Target: substitution energy = -1.561 eV ± 0.200 eV. Candidates: 8 indium-doped crystals that contain oxygen. Method: PET-MAD-S 1.6 in UPET, one candidate per run.

Known change in volume per atom of the candidates (earlier calculations):

```
candidate  crystal structure                      defect  change in volume (%)
RhO2                P4_2/mnm  In-doped, cell of 24 atoms                  3.00
ZnAl2O4               spinel  In-doped, cell of 28 atoms                  4.10
CdO                rock salt  In-doped, cell of 32 atoms                 -0.07
GeO2                P4_2/mnm  In-doped, cell of 24 atoms                  5.47
LiCd5O3F5                R3m  In-doped, cell of 28 atoms                 -1.87
MgZn4CdO6               P3m1  In-doped, cell of 36 atoms                  1.47
Sr2Cu3O5                Cmmm  In-doped, cell of 40 atoms                  2.20
CdSnO3                   R-3  In-doped, cell of 40 atoms                 -0.51
```

Earlier results for indium-doped crystals that contain oxygen show that those with a larger change in volume per atom mostly have a higher substitution energy. This guides the choice of the next candidate. In-doped GeO2 is calculated first. Its substitution energy is 2.749 eV. The result exceeds the target. The next candidate has a smaller change in volume per atom: In-doped CdO (-0.07 %), giving -1.453 eV. The tolerance is met, and this crystal is the one looked for. The search took two runs.